Find which of 11 crystals of four elements has a formation energy within 0.08 eV/atom of -2.16 eV/atom. Each candidate is calculated in turn, using PBE in VASP. Earlier calculations give the mean nearest-neighbour distance of each candidate, listed below.

| candidate | mean nearest-neighbour distance (Å) |
|---|---|
| Pd3PtSiGe3 (Imm2) | 2.55 |
| Cs2Ni2PdSe4 (C2/m) | 2.67 |
| TiAlGa2P4 (Pm) | 2.39 |
| HfV2WO8 (Pmmm) | 1.98 |
| Nb4BPS2 (P-3m1) | 2.44 |
| Al6BAs6P (Imm2) | 2.40 |
| Mg2Zn3CdO6 (Cm) | 2.01 |
| In4TeSe2S (Cm) | 2.79 |
| ScAlBi2O6 (Imm2) | 2.05 |
| CaMoGeO6 (P312) | 1.98 |
| Ba2YNbO6 (Fm-3m) | 2.23 |

In earlier results for crystals of four elements, the mean nearest-neighbour distance and formation energy mostly rise together, a larger mean nearest-neighbour distance going with a higher formation energy. This shapes the choice.

Candidate 1 is TiAlGa2P4, with a formation energy of -0.42 eV/atom.

Since the value exceeds the target, we choose a smaller mean nearest-neighbour distance: CaMoGeO6 (1.98 Å), which gives -2.14 eV/atom.

This crystal therefore meets the requirement, which ends the search.